At which strain along [11-20] under uniaxial stress does the minimum direct gap of Na2TiWO6 (R3) reach 2.095 eV, within 0.008 eV? To answer this, calculations with PBEsol in SIESTA are run at several settings. Before these calculations, the crystal structures had been relaxed with a different method, namely PBE. The calculations, however, can only be carried out at -1.5, -1, -0.5 and 0 %, and at no other settings.

A first calculation at 0 % returns 2.153 eV. With the first setting at the end of the range giving a value that is too high, there is only one direction left in which to look. The search therefore continues with -1 %, which yields 2.040 eV. Drawing a straight line through the two latest results, we expect the target near -0.51 %. We therefore run at -0.5 %, the closest setting available, and obtain 2.090 eV. With this result inside the tolerance, the search stops, having taken three runs in total.